# Picking one of the crystals that contain hafnium by its formation energy

We go through 11 crystals that contain hafnium one at a time, computing the formation energy with PBEsol in GPAW 26.7.0, until one lands within 0.080 eV/atom of -2.733 eV/atom. The table lists the volume per atom of every candidate, taken from earlier calculations.

| candidate | structure | volume per atom (Å³) |
|---|---|---|
| ZrHfPb2O6 | R3m | 14.368 |
| Hf2SiSnO8 | Pm | 11.266 |
| HfTiTa4Nb4C10 | P2/m | 11.011 |
| ZrHfSe4 | P2_1/c | 24.397 |
| HfSi4GeO12 | C2 | 14.102 |
| HfSiSn2O8 | R3m | 25.718 |
| Hf2SiO | R-3m | 15.028 |
| HfTi3Si8 | Pmm2 | 14.488 |
| Zr2HfTiO8 | I-4 | 10.823 |
| Hf3Nb2MoN6 | P-3m1 | 10.848 |
| HfSi3O8 | Immm | 9.156 |

The choice follows a trend from earlier results: in crystals that contain hafnium, the volume per atom and formation energy mostly rise together, so a larger volume per atom points to a higher formation energy. The calculation for Hf3Nb2MoN6, our first pick, gives -1.408 eV/atom. That is too high, so we move to a crystal with a smaller volume per atom: HfSi3O8, at 9.156 Å³. It gives -2.760 eV/atom. The result meets the target of -2.733 eV/atom, so this crystal is the answer.